Here the target is a maximum zone-centre phonon frequency without LO shift of 621.26 cm⁻¹, within 50.00 cm⁻¹. There are 12 crystals that contain rubidium to choose from. We work through them one at a time with SevenNet-0 in SevenNet 0.13.0.

From earlier calculations we have the volume per atom of all candidates. The table lists them.

```
candidate             volume per atom (Å³)
RbLuSe2 (R-3m)                       30.04
RbZnCO3F (P-6m2)                     13.80
RbHgCO3F (P-6m2)                     15.91
Rb2Sn2O5 (P4/mmm)                    16.96
Rb3TaNb2O9 (Cm)                      14.14
Rb2Te (antifluorite)                 53.26
RbCdBr3 (P6_3mc)                     35.50
Rb3K3Ag2O2 (P-4m2)                   33.22
RbLi2BiI6 (Fm-3m)                    53.19
RbVCuN2 (P-4m2)                      16.15
Rb2SrSnBr6 (P2_1/c)                  39.37
Rb2Cu3S4 (Fmmm)                      24.04
```

For crystals that contain rubidium, earlier results link volume per atom and maximum zone-centre phonon frequency without LO shift. Where the volume per atom is larger, the maximum zone-centre phonon frequency without LO shift is mostly lower. That steers the search.

1. Our first choice is RbVCuN2. The calculation gives 376.23 cm⁻¹.
2. That is too low. So we pick a crystal with a smaller volume per atom: RbZnCO3F, whose volume per atom is 13.80 Å³. It gives 1445.33 cm⁻¹.
3. This is above the target. Next comes RbHgCO3F, whose volume per atom is larger: 15.91 Å³. It gives 1388.14 cm⁻¹.

Consider where the search has led. The rule we followed, together with the results, puts the volume per atom of the wanted crystal between 15.91 Å³ and 16.15 Å³. We have no untried candidate in that range, so the search stops. Of all the results, that of RbVCuN2 came nearest, at 376.23 cm⁻¹.